Which of 8 crystals of space group P6_3/mmc has a density of 3.8 g/cm³, within 0.1 g/cm³? The density is calculated for one candidate at a time with PBE in VASP 6.6.1. The known mean atomic masses of the candidates are as follows.

| candidate | mean atomic mass (u) |
|---|---|
| Si2Ge | 42.93 |
| PbSe | 143.09 |
| TiB2 | 23.16 |
| CsSm3 | 146.00 |
| BaMo3 | 106.30 |
| Ge3Sn2 | 91.06 |
| Nb2O | 67.27 |
| MgO3 | 18.08 |

Among crystals of space group P6_3/mmc, a higher mean atomic mass has mostly gone with a higher density in earlier results, and the choice is guided by this.

The first candidate is Ge3Sn2, with a density of 6.1 g/cm³. The result exceeds the target. The next candidate is therefore MgO3, whose mean atomic mass is lower at 18.08 u, and it yields 2.4 g/cm³. A straight line through the last two results puts the target at a mean atomic mass of about 45.69 u. Of the candidates left, Si2Ge comes nearest (42.93 u), and it gives 4.4 g/cm³. Linear estimation from the last two results points to a mean atomic mass near 35.47 u. TiB2, whose mean atomic mass is 23.16 u, is the closest left, and it gives 4.1 g/cm³. The mean atomic mass of the wanted crystal should lie between 18.08 u and 23.16 u, on the evidence of the results so far and the rule behind the search. No untried candidate is to be found there, so the search stopped after four runs. The nearest result was 4.1 g/cm³, for TiB2.